Among 12 crystals that contain antimony, the workflow seeks one with a minimum direct gap within 0.080 eV of 3.368 eV, calculating the minimum direct gap with PBE in CP2K for one candidate at a time.

From earlier calculations, the candidates have the following values of volume per atom:

```
candidate          volume per atom (Å³)
Rb6SbPTe8 (Amm2)                 44.805
BaCa2Sb2 (Cmc2_1)                36.929
CaSb2O6 (P-31m)                  14.390
OsSb2 (Pnnm)                     22.481
Ge2Sb2S5 (Cm)                    25.589
AlGa2Sb3 (Imm2)                  30.321
Li4TaSbO6 (C2)                   11.145
Sb2Se3 (Pnma)                    30.203
NaSbSeS (R3m)                    24.993
Bi3SbPClO4 (Cm)                  19.552
Na2LiSbI6 (P4/m)                 40.168
AlSb (wurtzite)                  30.404
```

Within crystals that contain antimony, candidates with a larger volume per atom have mostly shown a smaller minimum direct gap in earlier results, which directs the selection.

Starting with OsSb2, the result is 0.737 eV. Next, with a smaller volume per atom: Li4TaSbO6 (11.145 Å³), giving 3.344 eV. This crystal is the one sought, and the search ends.